### Adjustment of the lattice parameter a of YNi2B2C (I4/mmm) by variation of pressure

The aim is to find the pressure at which the lattice parameter a of YNi2B2C (I4/mmm) reaches 3.4959 Å, within 0.0050 Å. This is determined by calculations with PBE in SIESTA 5.4.2. No settings other than 0, 5, 10 and 15 GPa are accessible in the calculations.

The first setting tested was 0 GPa, giving 3.5342 Å. As the result is too high and pressure usually shortens the lattice parameters, the search was moved accordingly. With 10 GPa, 3.4825 Å was obtained. The target lies between the results at 0 GPa and 10 GPa, so 5 GPa, between the two, was tried next. It gave 3.5062 Å. It was found that 3.4959 Å falls between the results for 5 GPa and 10 GPa, which are neighbouring settings, while neither result is within the tolerance. The search was therefore ended without a match. 5 GPa is the closest, at 3.5062 Å. A linear estimate places the target at about 7.2 GPa.